Task: among 11 crystals that contain tin, find one with a minimum direct gap of 3.90 eV (tolerance 0.10 eV). Method: r2SCAN, in GPAW, one candidate per run. Structures: relaxed with PBEsol before these calculations. The table gives the known mean atomic mass of each candidate.

| candidate | mean atomic mass (u) |
|---|---|
| SiGe2SnO8 (C2) | 35.00 |
| Zr2AuIrSn2 (R3m) | 134.84 |
| TiSnO3 (cubic perovskite) | 42.91 |
| BaZr2SnO6 (Amm2) | 53.45 |
| Sn6SeS5 (Amm2) | 79.29 |
| SnO2 (C2/c) | 50.24 |
| K2SnF6 (P-3) | 34.54 |
| CdSnS2 (R-3m) | 73.81 |
| Si3SnO8 (P3m1) | 27.58 |
| SnO2 (fluorite) | 50.24 |
| Si4GeSn (Imm2) | 50.61 |

The choice is guided by earlier results for crystals that contain tin, in which those with a higher mean atomic mass mostly have a smaller minimum direct gap.

The first candidate is TiSnO3. Its minimum direct gap: 1.30 eV. Since the last result is too low, the next candidate has a lower mean atomic mass: Si3SnO8, at 27.58 u, giving 3.92 eV. The target is 3.90 eV, and this crystal meets it. Total: two runs.